Goal: among 12 films that contain lutetium, find one with an ionisation energy of 7.817 eV (tolerance 0.200 eV). Each candidate is calculated separately in GPAW 26.7.0 at the HSE06@PBE level. Geometries come from an earlier relaxation with PBEsol.

Listed here: band gap for every candidate, taken from earlier calculations.

<table>
<tr><th>candidate</th><th>crystal structure</th><th>film</th><th>band gap (eV)</th></tr>
<tr><td>LaLuO3(11-20)</td><td>P3m1</td><td>7.5 Å</td><td>4.4</td></tr>
<tr><td>LuF3(10-10)</td><td>P-3m1</td><td>6.6 Å</td><td>9.8</td></tr>
<tr><td>Li2LuBiS4(010)</td><td>C2/m</td><td>9.6 Å</td><td>1.9</td></tr>
<tr><td>Lu2Si2O7(110)</td><td>C2/m</td><td>5.3 Å</td><td>5.3</td></tr>
<tr><td>LuYO3(11-20)</td><td>P3m1</td><td>7.2 Å</td><td>4.3</td></tr>
<tr><td>KLuF4(11-20)</td><td>R-3m</td><td>5.8 Å</td><td>8.8</td></tr>
<tr><td>CsLuS2(11-20)</td><td>P6_3/mmc</td><td>3.9 Å</td><td>4.0</td></tr>
<tr><td>LuNbO4(110)</td><td>I4_1/amd</td><td>5.0 Å</td><td>5.5</td></tr>
<tr><td>LaLuY2O6(11-20)</td><td>P3m1</td><td>5.5 Å</td><td>4.1</td></tr>
<tr><td>Lu2O3(0001)</td><td>P-3m1</td><td>5.7 Å</td><td>5.3</td></tr>
<tr><td>LuPO4(110)</td><td>I4_1/amd</td><td>9.6 Å</td><td>6.5</td></tr>
<tr><td>Lu2S3(0001)</td><td>R-3c</td><td>6.0 Å</td><td>2.8</td></tr>
</table>

For films that contain lutetium, earlier results link a larger band gap with a higher ionisation energy in most cases. Candidates are picked with this in mind.

1. Starting with Li2LuBiS4(010), the ionisation energy comes out at 5.445 eV.
2. To bring the value up, LaLuO3(11-20) is chosen (band gap 4.4 eV, larger). Result: 5.499 eV.
3. The result is below target. Next comes LuNbO4(110), whose band gap is larger at 5.5 eV, and it gives 8.711 eV.
4. To bring the value down, Lu2Si2O7(110) is chosen (band gap 5.3 eV, smaller). Result: 7.793 eV.

It meets the target of 7.817 eV. This is the crystal sought.